Finding the biaxial strain in the (001) plane that gives Al3GaSb4 (P-43m) a chosen strain normal to the plane

At which biaxial strain in the (001) plane does the strain normal to the plane of Al3GaSb4 (P-43m) reach -0.921 %, within 0.200 %? Calculations with PBE in CP2K answer this. Calculations are available only at -2, -1, +1 and +2 %.

The first run, at -2 %, gives 1.736 %. +1 % comes next and gives -0.887 %. It was chosen because the value so far is too high and a crystal that is stretched in a plane usually gets thinner across it. This meets the target of -0.921 % within the tolerance after two runs.